# Search among crystals that contain magnesium for a target band gap

This search looked among 11 crystals that contain magnesium for one with a band gap of 2.3 eV, within 0.1 eV, calculating one candidate after another with r2SCANh in the unnamed plane-wave code. Before these calculations, the structures had been relaxed with PBE. For all candidates the mean atomic mass was known in advance:

| candidate | structure | mean atomic mass (u) |
|---|---|---|
| BaSr2MgGe2O8 | P-3m1 | 44 |
| MgSiO3 | R-3 | 20 |
| MgMnTe2 | P-4m2 | 84 |
| Mg2ZnCdTe4 | Cm | 92 |
| Mg2ZnCdS4 | Cm | 44 |
| MgSnO3 | R-3 | 38 |
| MgTiO3 | R-3 | 24 |
| MgGeO3 | R-3 | 29 |
| Mg2ZnCdSe4 | Cm | 68 |
| Mg2ZnCdO4 | Cm | 36 |
| Mg3ZnO4 | R-3m | 25 |

For crystals that contain magnesium, a higher mean atomic mass had mostly gone with a smaller band gap in earlier results, and this was used to decide which candidate to try.

The first candidate was MgSiO3, with a band gap of 7.6 eV.

The value was above the target. A higher mean atomic mass was needed, and Mg2ZnCdTe4, at 92 u, gave 2.4 eV.

That result was within the tolerance, and the search among the crystals ended with this one.